The task is to find the pressure at which ZrTe (Pnma) has a lattice parameter a of 7.3068 Å, within 0.0020 Å. I use LDA in SIESTA for the calculations. I can only run the calculations at 0, 1, 2 and 3 GPa, so the answer must be picked from these settings.

At 0 GPa, the first result is 7.3431 Å.

The value so far is too high. Since pressure usually shortens the lattice parameters, I know which side to search on, and I try 2 GPa next. It gives 7.3209 Å.

The linear estimate from the last two runs is about 3.3 GPa. I use 3 GPa, the nearest available setting, which gives 7.3074 Å.

That is within the tolerance, which ends the search.